We search 10 crystals of space group R3m for a maximum zone-centre phonon frequency without LO shift of 325.2 cm⁻¹, allowing a tolerance of 10.0 cm⁻¹. Each candidate is treated individually with UPET 0.3.1 at the PET-OMat-S level. Known values of mean atomic mass for the candidates are given below.

| candidate | mean atomic mass (u) |
|---|---|
| BeGeAsP | 47 |
| AlNiCu3 | 55 |
| CoNiPdIrSi8 | 53 |
| AlBBiAs | 80 |
| YSc2Al2N5 | 30 |
| ZnPtP2 | 81 |
| MgZn3CdTe5 | 97 |
| HfNbSiC | 78 |
| Si5Ge2C3 | 32 |
| Si5GeSn2 | 56 |

For crystals of space group R3m, prior data suggest that the mean atomic mass and the maximum zone-centre phonon frequency without LO shift move in opposite directions: a higher mean atomic mass mostly coincides with a lower maximum zone-centre phonon frequency without LO shift. This relation is used to guide the search.

We begin with BeGeAsP, for which the maximum zone-centre phonon frequency without LO shift comes out as 532.0 cm⁻¹. The value lies above the target. The next candidate, AlBBiAs, has a higher mean atomic mass of 80 u and gives 579.2 cm⁻¹. Contrary to the rule of thumb, AlBBiAs moved the result away from the target. Evidently the mean atomic mass does not account for everything, and the search goes on. With the result too high, MgZn3CdTe5 is selected for its higher mean atomic mass (97 u). Its calculated value is 268.4 cm⁻¹. With the result too low, ZnPtP2 is selected for its lower mean atomic mass (81 u). Its calculated value is 329.3 cm⁻¹. With this result, the desired crystal has been found after four runs in total.